The task is to find the share of Co replaced by Cu at which CoPdO2 (R-3m) has a density of states near the Fermi level of 0.278 states/eV per atom, within 0.010 states/eV per atom, using r2SCAN calculations in VASP 6.6.1. The calculations can only be run at a fixed set of settings: 0, 25, 50 and 75 %.

To begin with, a calculation at 50 % yields 0.344 states/eV per atom. That is too high, and one run does not show which way to go, so a second run is made at 25 %. It gives 0.279 states/eV per atom. Close enough: the search is complete.